I am looking for a crystal among 12 films that contain gallium whose ionisation energy is 5.83 eV, within 0.04 eV. Each candidate is calculated in turn with RPBE in SIESTA 5.4.2. Before these calculations, all structures were relaxed with PBE. For each candidate, the table below lists the band gap from earlier calculations.

```
candidate         crystal structure    film  band gap (eV)
Ga2InAs3(100)                 I-4m2   8.3 Å           1.10
Al4GaAs5(100)                  Imm2   8.1 Å           1.28
GaCuSe2(110)                  I-42d   6.0 Å           0.86
LaGaO3(11-20)                  R-3c   8.4 Å           2.68
GaCuTeSe(010)                    Cc   4.2 Å           1.63
Ga2AsP(11-20)                   R3m   8.0 Å           1.29
AlGaS3(100)                    C2/m   7.6 Å           1.35
GaAs(11-20)                wurtzite  12.2 Å           1.21
GaInN2(110)                   I-42d   5.1 Å           0.71
Ga2In3As2P3(100)               Imm2   8.3 Å           1.25
AlGa4P5(100)                  I-4m2   7.8 Å           1.38
ScAl3Ga2N6(010)                C2/m  13.4 Å           0.50
```

For films that contain gallium, those whose band gap is larger have mostly had an ionisation energy that is higher as well, according to earlier results. That guides which candidate comes next.

The calculation for GaCuTeSe(010), the first candidate, gives 5.02 eV. The value falls short, so I move to LaGaO3(11-20), where the band gap is larger (2.68 eV). It gives 5.81 eV. With this, the crystal that meets the target of 5.83 eV is found, and the search ends.